We want the strain along [100] under uniaxial stress at which Pb5Te4S (I4/mmm) has a volume per atom of 33.60 Å³, give or take 0.03 Å³. The runs below use PBE in Quantum ESPRESSO 7.5. The choice is limited to -1.5, 0, +1.5 and +3 %, so any answer has to be one of those.

At 0 % the result is 33.79 Å³. The value so far is too high. Since stretching a crystal usually gives it more volume, the next setting to try is −1.5 %, and that gives 33.59 Å³. That is within the tolerance, so the search stops here. For exactly 33.60 Å³, interpolation between the runs gives about −1.43 %.